Calculations with HSE06@PBE in GPAW 26.7.0 are made, one candidate after another, to find which of 11 films that contain tellurium reaches an ionisation energy of 5.672 eV within 0.050 eV. Structural relaxation preceded these calculations and was carried out with r2SCAN.

Previous calculations have established the band gap of all candidates. The values are collected in the table that follows.

```
candidate          crystal structure    film  band gap (eV)
Ge2SnTe2Se(11-20)               P3m1   6.3 Å            1.1
BeCd4Te3Se2(010)                  Cm   4.3 Å            2.9
KNaTe(001)                      Pnma  13.9 Å            2.5
ZnTe(110)                zinc blende   8.7 Å            2.6
RbInTe2(101)                  I4/mcm   5.6 Å            2.6
TlAgTe(010)                     Pnma   7.3 Å            1.3
BaTeO3(001)                   P2_1/m  13.5 Å            3.9
BaTeS2(100)                  P-42_1m  10.8 Å            1.8
Zn4TeSe2S(100)                 I-42m  14.2 Å            1.4
Cd3TeSe2(110)                 Cmc2_1   4.3 Å            2.9
MgTe(10-10)                 wurtzite  11.9 Å            3.2
```

Within films that contain tellurium, earlier calculations show that a higher ionisation energy mostly accompanies a larger band gap. Candidates are chosen with this in mind.

For TlAgTe(010), the first candidate, the calculation yields 5.068 eV. As the result falls short of the target, the next candidate should have a larger band gap. BaTeS2(100), with 1.8 eV, gives 5.626 eV. Since this result is within the tolerance, the crystal in question is the one looked for.